Which of the crystals that contain mercury comes closest to a target Young's modulus?

Calculations with PET-MAD-S 1.6 in UPET, one candidate at a time, are used to find which of 16 crystals that contain mercury has a Young's modulus of 50.4 GPa, within 0.8 GPa. Earlier calculations give the mean nearest-neighbour distance of each candidate, listed in the table below.

```
candidate           mean nearest-neighbour distance (Å)
ZnCd2HgTe2Se2 (Pm)                                 2.62
ZnCd2HgSe4 (Cm)                                    2.56
CdHgSeS (P222_1)                                   2.59
Sr2InCdHg4 (R-3m)                                  3.22
Cd2HgTe2S (P3m1)                                   2.70
ZnHgTeSe (Pmm2)                                    2.59
MgHgTeSe (Pmm2)                                    2.68
ZnCdHg2S4 (Pm)                                     2.45
La3Cd2Hg (P-3m1)                                   3.35
ZnHg2Te2S (Cm)                                     2.53
CuHg (CsCl type)                                   2.76
Hg5SeS4 (R3m)                                      2.58
Cs2CdHgCl6 (Fm-3m)                                 2.85
MgCdHgS3 (P3m1)                                    2.50
Cd2HgSeS2 (P3m1)                                   2.58
CaHgF3 (R3c)                                       2.30
```

Earlier calculations on crystals that contain mercury show that the Young's modulus mostly decreases as the mean nearest-neighbour distance increases. This rule, which we apply only to crystals that contain mercury, guides the choice.

The first candidate is La3Cd2Hg, and its Young's modulus comes out as 33.7 GPa. Since the value is too low, we look for a smaller mean nearest-neighbour distance. Cs2CdHgCl6, at 2.85 Å, gives 32.4 GPa. The value for Cs2CdHgCl6 is further from the target than before. This shows that the mean nearest-neighbour distance alone does not fix the result, and the search continues. We are below the target, so we move to ZnCdHg2S4, with a smaller mean nearest-neighbour distance of 2.45 Å. Its result is 48.0 GPa. Drawing a straight line through the last two points, we expect the target near a mean nearest-neighbour distance of 2.39 Å. The closest remaining candidate is CaHgF3, at 2.30 Å, which yields 50.2 GPa. The result fits the target of 50.4 GPa, so this is the crystal we wanted. In all, the search took four runs.